Our task is to find the biaxial strain in the (0001) plane that brings the density of Al6P5N (P31m) to 2.524 g/cm³, within 0.009 g/cm³. Each trial is a calculation with PBEsol, run in Quantum ESPRESSO. Only a fixed set of settings can be run: -1.2, 0, +1.2 and +2.4 %.

At 0 %, the starting point, the value comes out as 2.503 g/cm³.
Here the result is too low. Since stretching a crystal usually lowers its density, we can tell where to look rather than guess. The next run uses -1.2 %, and it yields 2.548 g/cm³.
No available setting meets the target. Between the neighbours -1.2 % and 0 % the result crosses 2.524 g/cm³, but both miss it by more than the tolerance. The nearer one is 0 %, which gives 2.503 g/cm³. Drawing a straight line between them, we would expect the target at about -0.6 %.